**Finding the share of Hf replaced by Si that gives HfO2 (rutile) the right density**

The question is which share of Hf replaced by Si gives HfO2 (rutile) a density of 6.0 g/cm³, within a tolerance of 0.3 g/cm³. Each step is a calculation with r2SCAN, carried out in VASP. Because runs can only be performed at 0, 25, 50, 75 and 100 %, the question comes down to choosing among these settings.

A first calculation at 25 % yields 8.6 g/cm³. That is too high, but a single run does not reveal which way to go, so a second run follows at 50 %. It gives 7.4 g/cm³. On a linear estimate, the target lies at about 79 %. The nearest setting that can be used is 75 %, and it gives 6.0 g/cm³. That falls inside the tolerance, which brings the search to a close.